Calculations with PBEsol in SIESTA locate the thickness of a film with (110) faces at which the minimum direct gap of Ba3ZnP2S (P4/mmm) comes to 0.56 eV, accepting a deviation of 0.02 eV. The structures come from a prior relaxation with PBE. We compute this quantity only at 6.6, 9.9, 13.2 and 16.5 Å.

A first calculation at 9.9 Å gives 0.64 eV. This is too high, and a single run does not show which way to go, so we add a second run at 13.2 Å, which gives 0.60 eV. This moves toward the target without reaching it. A further step to 16.5 Å gives 0.55 eV. With this value inside the tolerance around the target of 0.56 eV, the search concludes.